This search covers 9 crystals of space group P-6m2. The goal is a product of resistivity and mean free path of 7.7 ×10⁻¹⁶ Ω m², within 0.4 ×10⁻¹⁶ Ω m². Candidates are calculated one at a time with PBE in VASP 6.6.1.

The table below lists the Fermi velocity of each candidate from earlier calculations.

| candidate | mean Fermi velocity (×10⁵ m/s) |
|---|---|
| Co3Rh | 3.178 |
| InCo2Sb | 4.081 |
| Mn2CoPd | 3.698 |
| Co2CuAg | 3.214 |
| TiAl2Ag | 3.698 |
| CoRhRu2 | 3.999 |
| Co3Pd | 2.877 |
| NiCuPt2 | 2.670 |
| TaInSe2 | 4.628 |

We know something about crystals of space group P-6m2 from earlier results. Their Fermi velocity and product of resistivity and mean free path mostly rise together. So a candidate with a higher Fermi velocity likely has a larger product of resistivity and mean free path.

Mn2CoPd is calculated first. Its product of resistivity and mean free path is 11.0 ×10⁻¹⁶ Ω m².

The result is above the target. The next candidate should have a lower Fermi velocity. We take Co2CuAg, whose Fermi velocity is 3.214 ×10⁵ m/s. It gives 7.6 ×10⁻¹⁶ Ω m².

The tolerance is met. We have found the crystal we were looking for.